**Searching among films that contain zinc for a crystal with a chosen ionisation energy**

Target for this search: an ionisation energy of 8.304 eV, within 0.040 eV, among 11 films that contain zinc. Candidates are calculated in turn with PBE in VASP.

Each candidate's mean nearest-neighbour distance, taken from earlier calculations, appears in the following table.

```
candidate         crystal structure    film  mean nearest-neighbour distance (Å)
Mg3Zn2O5(001)                  Immm  15.1 Å                                 2.09
ZnCd2SeS2(11-20)               P3m1   8.3 Å                                 2.44
ZnHg2Te3(010)                  Imm2  13.8 Å                                 2.73
ZnTe(10-10)                wurtzite  15.1 Å                                 2.64
ZnCd2Te2S(010)                   Cm   6.6 Å                                 2.51
Zn2CdO3(11-20)                 P3m1   8.4 Å                                 1.98
ZnBeSe2(110)                  I-42d   5.8 Å                                 2.25
ZnHg4Te5(100)                 I-4m2   9.3 Å                                 2.76
ZnGeP2(110)                   I-42d   7.8 Å                                 2.32
ZnSiP2(11-20)                  P3m1   3.8 Å                                 2.20
ZnSO4(100)                      I-4  10.0 Å                                 1.56
```

Guiding the choice is a rule from earlier results for films that contain zinc: as mean nearest-neighbour distance rises, ionisation energy mostly falls.

The first candidate is ZnSiP2(11-20), with an ionisation energy of 5.746 eV. Since the result is too low, ZnSO4(100) is chosen next for its smaller mean nearest-neighbour distance of 1.56 Å, and it gives 8.284 eV. That matches 8.304 eV closely enough, so the search stops after two runs.